## Determination of the strain along [001] under uniaxial stress at which SiGeO4 (Cmmm) reaches a specified uniaxial stress

The aim is to determine the strain along [001] under uniaxial stress for which SiGeO4 (Cmmm) attains a uniaxial stress of 5.1 GPa, within a tolerance of 1.0 GPa. The calculations are carried out in UPET 0.3.1 with PET-OMAD-S+D3(BJ). Calculations are available only at the following settings: -2.4, -1.2, +1.2 and +2.4 %.

The initial setting is +2.4 %, and the corresponding result is 11.2 GPa.

So far the result is too high. It is known that more stretching needs more tensile stress. The search therefore moves to +1.2 %, which yields 5.8 GPa.

This value meets the target of 5.1 GPa within the tolerance, which concludes the search.